**Protocol: finding a chosen shear modulus within a set of crystals of 5 elements**

Out of 11 crystals of 5 elements we seek one whose shear modulus is 31.7 GPa to within 2.0 GPa, computing the shear modulus for one candidate at a time with SevenNet-0 in SevenNet 0.13.0.

Before the search starts, the formation energy of the candidates is already available from earlier calculations. The values are collected here.

| candidate | formation energy (eV/atom) |
|---|---|
| La2Sc4GaInN8 (Cmmm) | -1.17 |
| Li2Al2SiGe3O12 (P1) | -2.29 |
| Y4TaNb2SbO16 (C2) | -2.99 |
| Mn2NiCuBiSb (Pmm2) | 0.05 |
| BaSrTiNbO6 (P4mm) | -2.98 |
| Li4CuAgAu2O4 (Fmm2) | -1.06 |
| BaSrTiNbO6 (P4/mmm) | -2.98 |
| Hf2Ti2NbC2N3 (Imm2) | -1.39 |
| YScSiGeO7 (P1) | -2.92 |
| Al4B4Sb2AsP5 (P1) | -0.13 |
| KLaZrSnO6 (I4/mmm) | -2.68 |

The choice of candidates is guided by a trend seen in earlier results for crystals of 5 elements: where the formation energy is higher, the shear modulus is mostly lower. The first candidate is YScSiGeO7, with a shear modulus of 50.6 GPa. Because the last result exceeds the target, Li2Al2SiGe3O12 is taken next for its higher formation energy of -2.29 eV/atom. Its result is 54.8 GPa. The rule of thumb fails for Li2Al2SiGe3O12, whose result moved away from the target. The formation energy is not all that counts, and further candidates are tried. Because the last result exceeds the target, Hf2Ti2NbC2N3 is taken next for its higher formation energy of -1.39 eV/atom. Its result is 130.2 GPa. Hf2Ti2NbC2N3 takes the value further from the target, not closer, which shows that the formation energy is only part of the picture. The search carries on. Since the value is too high, the next crystal should have a higher formation energy. The choice is Mn2NiCuBiSb, at 0.05 eV/atom, and it yields 22.4 GPa. A straight line through the last two results puts the target at a formation energy of about -0.07 eV/atom. Of the remaining candidates, Al4B4Sb2AsP5 comes nearest (-0.13 eV/atom), and it gives 31.9 GPa. The deviation is within the tolerance. The crystal sought has therefore been found after five runs.